Calculations with HSE06 (unnamed code) were used to establish which pressure brings the minimum direct gap of GeSe2 (I-42d) to 2.58 eV, with a tolerance of 0.04 eV. Runs are restricted to 0, 2, 4, 6 and 8 GPa.

Starting at 8 GPa, the calculation yields 1.97 eV.

Here the opening run sat at a limit of the range and came out too low. The search therefore turns to the remaining side, where 6 GPa gives 2.25 eV.

A linear estimate from the last two points puts the target near 3.6 GPa, so the next run is at 4 GPa, the closest available setting. It yields 2.59 eV.

With this value inside the tolerance, the search is complete.

Below, the complete set of runs described in this section is given in the sequence in which they were made.

| pressure (GPa) | minimum direct gap (eV) |
|---|---|
| 8 | 1.97 |
| 6 | 2.25 |
| 4 | 2.59 |